At which pressure does the lattice parameter b of CdCu2SiSe2S2 (Fmm2) reach 7.9530 Å, within 0.0030 Å? This question is answered by calculations with HSE06 in the unnamed plane-wave code. Only the settings 0, 0.5, 1 and 2 GPa can be used in the calculations.

The run at 1 GPa serves as a starting point and gives 7.9364 Å. Because the current value is too low and pressure usually shortens the lattice parameters, the setting is moved accordingly. The run at 0.5 GPa gives 7.9516 Å. This agrees with the target of 7.9530 Å within the tolerance, which concludes the search after two runs.